The question here is at which isotropic strain the band gap of ZnS (zinc blende) reaches 2.25 eV, within 0.01 eV. We answer it with PBE calculations in the unnamed code. Runs can only be done at the following settings: -3, -2.5, -2, -1.5, -1, -0.5, 0, +0.5, +1, +1.5, +2, +2.5 and +3 %.

The first result, at -0.5 %, is 2.08 eV.

That is too low, and from one run we cannot tell which way to go, so the second run is at -1.5 %. It gives 2.21 eV.

The last two runs, joined by a straight line, point to about -1.81 %. So we take -2 %, the closest available setting, which gives 2.28 eV.

No setting hits the target here. -2 % and -1.5 % sit next to each other and their results bracket 2.25 eV, yet both miss the tolerance. The nearest one is -2 %, at 2.28 eV, and interpolating linearly between them puts the target at roughly -1.79 %.